## Determination of the biaxial strain in the (111) plane that yields a prescribed volume per atom in Sn (diamond)

For Sn (diamond), the biaxial strain in the (111) plane giving a volume per atom of 34.063 Å³ within 0.060 Å³ is searched for, using GFN1-xTB as implemented in tblite 0.8.0. The settings considered here are restricted to -1, 0, +1 and +2 %.

The search is begun at 0 %, where 34.431 Å³ is found. It is known that stretching a crystal usually gives it more volume. With the current value too high, the calculation was therefore repeated at -1 %, which yielded 34.041 Å³. With this value, the target of 34.063 Å³ is met within the tolerance, so the search was ended after two runs.